LaTiAlPbO6 (P4_2/mmc): finding the biaxial strain in the (001) plane that gives the wanted mean nearest-neighbour distance

We want the mean nearest-neighbour distance of LaTiAlPbO6 (P4_2/mmc) to be 2.0747 Å, give or take 0.0020 Å. The setting we change is the biaxial strain in the (001) plane. Each run is a PBEsol calculation in VASP 6.6.1. Keep the available settings in mind. They are -3, -2, -1 and 0 %, and nothing in between.

At -2 %, the first run gives 2.0444 Å. With the value too low, we look to what we know: stretching a crystal usually moves its atoms apart. This points to 0 %, which gives 2.0741 Å. That falls within the tolerance. We are done after two runs.